# Finding a target Young's modulus among crystals with the rock-salt structure that contain tellurium

Which of 8 crystals with the rock-salt structure that contain tellurium has a Young's modulus of 54.8 GPa, within 1.0 GPa? The Young's modulus is calculated for one candidate at a time, with r2SCAN in VASP. The volume per atom of every candidate is known from earlier calculations. Here they are.

```
candidate	volume per atom (Å³)
YTe	29.28
MgTe	26.26
SrTe	37.79
CdTe	28.16
EuTe	34.94
BaTe	44.49
PdTe	21.61
CrTe	23.57
```

The choice is guided by earlier results. In crystals with the rock-salt structure that contain tellurium, a larger volume per atom mostly comes with a lower Young's modulus.

First up: CrTe, with a Young's modulus of 87.0 GPa.

Above target, so the search turns to a larger volume per atom. SrTe has 37.79 Å³ and gives 55.4 GPa.

Close enough. This is the crystal with a result near 54.8 GPa, and no more candidates are needed.